**Search for a target bulk modulus among crystals that contain silicon**

For 14 crystals that contain silicon, the question is which one reaches a bulk modulus of 234.1 GPa within 7.0 GPa. One candidate after another is calculated with PET-OMAD-S, using UPET. Each candidate's volume per atom, from earlier calculations, appears in the table below.

```
candidate   structure  volume per atom (Å³)
SiO2         P4_2/mnm                 7.864
Si11Sn             Cm                21.026
VWSi2C4          P3m1                11.130
TaWSi2C4          I-4                11.842
Si4Ge5Sn          R3m                22.545
VW2MoSi8          P-1                13.144
TaNbSi           Fmmm                15.920
Si3C5           P-43m                 9.125
Ti2NbMoSi4       Pmm2                14.658
MoSi2          P6_222                13.216
Si2GeSn3N8         C2                12.427
TaSi5Ge6         Pmm2                21.887
HfNb3Si4           Pm                15.508
SiGe3Sn2         Imm2                26.012
```

For crystals that contain silicon, earlier results indicate that the bulk modulus is mostly lower where the volume per atom is larger. This trend guides the choice.

As a starting point, SiO2 is calculated, giving a bulk modulus of 281.2 GPa.

Too high a result leads to TaWSi2C4, a candidate with a larger volume per atom (11.842 Å³). The calculation gives 213.3 GPa.

According to a linear estimate from the last two results, the target corresponds to a volume per atom of about 10.623 Å³. The nearest remaining candidate is VWSi2C4, at 11.130 Å³, which yields 219.1 GPa.

This is too low, so a crystal with a smaller volume per atom comes next: Si3C5, whose volume per atom is 9.125 Å³. It gives 232.4 GPa.

With this value inside the tolerance, the search is complete after four runs.